We sought the share of Te replaced by S at which the volume per atom of CdTe (zinc blende) reaches 30.38 Å³, within 0.40 Å³, using LDA calculations in GPAW. Runs are available at 0, 25, 50, 75 and 100 % and at no other settings.

Starting at 0 %, we obtain 32.59 Å³.

Since the first run was made at an extreme setting and the value obtained was too high, the remaining settings all lie on one side. Of these, 25 % is the next, and it gives 30.19 Å³.

As this falls within the tolerance, the search stops, having taken two runs in total.

Interpolated between the calculated settings, the exact value 30.38 Å³ lies at approximately 23.0 %.